The question is which of 12 crystals that contain selenium has a volume per atom of 36.3 Å³, within 0.6 Å³. To answer it, the volume per atom is calculated with PET-MAD-S 1.6 in UPET, one candidate after the other.

For every candidate, the mean atomic mass is known in advance and given below.

| candidate | structure | mean atomic mass (u) |
|---|---|---|
| Zn4Se3O | P-43m | 64.3 |
| CdSe | rock salt | 95.7 |
| Ti3SiSe8 | C2/m | 67.0 |
| Mg3Cd4Te6Se | R3m | 97.7 |
| Hg4SeS3 | Pmm2 | 122.2 |
| ScPb2PSe6 | Fm-3m | 96.4 |
| ZnSe2 | Pa-3 | 74.4 |
| Zn3SeS2 | Cm | 56.5 |
| Ta4SeS | P4mm | 139.1 |
| PbSe | wurtzite | 143.1 |
| CoCuSeO | R3m | 54.4 |
| Li2Ag2TeSe | P4mm | 72.7 |

For crystals that contain selenium, earlier results suggest that the mean atomic mass and the volume per atom tend to rise together. Candidates with a higher mean atomic mass are therefore expected to have a larger volume per atom. The first candidate is Zn4Se3O, and its volume per atom comes out as 19.5 Å³. Since the value is too low, we turn to PbSe, with a higher mean atomic mass of 143.1 u. The result is 36.0 Å³. This is the crystal that was sought, and no further candidates need to be checked.